Out of 11 crystals that contain tin, which one has a minimum direct gap of 3.5 eV, within 0.1 eV? We calculate minimum direct gap one candidate at a time with PBE+D3(BJ) in ABINIT. For guidance, this is the known mean atomic mass of each candidate:

```
candidate   structure  mean atomic mass (u)
SnSe2            Ibam                 92.22
MgSnO2           P4mm                 43.75
SnSeS              Cc                 76.58
Na2SnH6O6         R-3                 17.78
Sn2SeS3          P3m1                 68.76
SnS2           P6_3mc                 60.94
SnO2           P6_3mc                 50.24
SnS2            Fd-3m                 60.94
SnSeS      I2_12_12_1                 76.58
Sn3SeS5          P3m1                 66.16
GeSnS4           P2/m                 53.26
```

For crystals that contain tin, a higher mean atomic mass has mostly gone with a smaller minimum direct gap in earlier results, so that's a useful guide here.

Our first calculation is for SnSeS (Cc), and it gives 1.1 eV. This is too low. A crystal with a lower mean atomic mass is next. This is Na2SnH6O6, with a mean atomic mass of 17.78 u. It gives 3.5 eV. This one meets the target of 3.5 eV within the tolerance, which makes it the crystal we were after.